Calculations with rev-vdW-DF2 in CP2K are used to find at which biaxial strain in the (0001) plane the density of MoSe2 (P6_3/mmc) comes to 6.525 g/cm³, within 0.020 g/cm³. Only the settings -2, -1, 0, +1 and +2 % can be used.

At 0 %, the first run gives 6.725 g/cm³. The current result is too high. It is known that stretching a crystal usually lowers its density. This points to +1 %, which gives 6.623 g/cm³.

Drawing a straight line through the last two results gives about +2.0 %. At +2 %, the nearest setting, the result is 6.526 g/cm³. This is within the tolerance, so the search ends.